Among 10 crystals of two elements, which one has a volume per atom equal to 22.86 Å³, to within 0.60 Å³? We answer this by calculating the volume per atom of candidates in turn, using optB86b-vdW in VASP. The table lists the candidates together with their mean atomic masses, which are already known.

| candidate | structure | mean atomic mass (u) |
|---|---|---|
| GaAs | zinc blende | 72.3 |
| FeI2 | CdI2 type | 103.2 |
| SnO2 | rutile | 50.2 |
| MgI2 | CdI2 type | 92.7 |
| InTe | I4/mcm | 121.2 |
| GaF | zinc blende | 44.4 |
| SnO | P4/nmm | 67.4 |
| TaSe2 | CdI2 type | 113.0 |
| GaAs | wurtzite | 72.3 |
| SnSe2 | CdI2 type | 92.2 |

Among crystals of two elements, a higher mean atomic mass has mostly gone with a larger volume per atom in earlier results, and this guides which candidate to try. For the first candidate, FeI2, we obtain a volume per atom of 30.37 Å³. Too high, so a lower mean atomic mass is wanted. We take GaAs (zinc blende) (72.3 u), which yields 23.22 Å³. With this result we have found the crystal sought, and the search ends.